We require a crystal, from 14 crystals of four elements, whose longitudinal speed of sound is 6.6 km/s (tolerance 0.1 km/s). Each candidate is calculated in turn with UPET 0.3.1 at the PET-OMat-S level. Values of volume per atom from earlier calculations are available for all candidates and are given here.

| candidate | structure | volume per atom (Å³) |
|---|---|---|
| Ti3WSi2Ge2 | Pm | 15.53 |
| Al2Ga3As4P | R3m | 23.11 |
| Ti2TaNi3Ge3 | Amm2 | 14.12 |
| AlGa2AsP2 | I-4m2 | 21.79 |
| ZrInAuPd | P4mm | 19.80 |
| Al2Ga2SbAs3 | Cm | 25.13 |
| YSc2InN4 | Cmmm | 12.74 |
| CdSnTeSe | P3m1 | 35.48 |
| ZrHfNbN3 | P-3m1 | 11.60 |
| K2NbBiO6 | P4/mmm | 14.45 |
| Al5GaIn2As8 | Imm2 | 24.99 |
| NiPtSiGe | Pmn2_1 | 14.61 |
| Ti2Mo2CN | I-4m2 | 12.76 |
| Co3CuAg2Sn2 | Pmm2 | 15.26 |

The selection draws on earlier results for crystals of four elements, in which a larger volume per atom has mostly been accompanied by a lower longitudinal speed of sound. The first candidate is NiPtSiGe, with a longitudinal speed of sound of 4.6 km/s. Next comes ZrHfNbN3, chosen for its smaller volume per atom of 11.60 Å³ because the last result was too low, and it yields 6.6 km/s. This crystal meets the requirement, and no further candidates need checking.